Which of 10 crystals with the fluorite structure has a longitudinal speed of sound of 5.773 km/s, within 0.100 km/s, is determined by calculating the longitudinal speed of sound of one candidate at a time with PBEsol in VASP. The following table lists the mean atomic mass, already known, for each candidate.

```
candidate  mean atomic mass (u)
PbBr2                     122.3
PbF2                       81.7
PtSn2                     144.2
CoGe2                      68.1
ScH2                       15.7
SrI2                      113.8
NiCu2                      61.9
MnAl2                      36.3
BaF2                       58.4
PbCl2                      92.7
```

Earlier results for crystals with the fluorite structure show that those with a higher mean atomic mass mostly have a lower longitudinal speed of sound. This guides the choice of candidates. The first calculation, for PbBr2, gives 2.843 km/s. This is below the target, so a crystal with a lower mean atomic mass is taken next: BaF2, with a mean atomic mass of 58.4 u. It gives 4.384 km/s. With the value too low, the next choice is ScH2, whose mean atomic mass of 15.7 u is lower. The calculation gives 8.147 km/s. Joining the two latest results by a straight line gives a mean atomic mass of roughly 42.6 u for the target. Among those left, MnAl2, with 36.3 u, lies nearest. Its result is 5.784 km/s. The value is within the tolerance of the target, so this is the crystal that was looked for, and four runs were needed.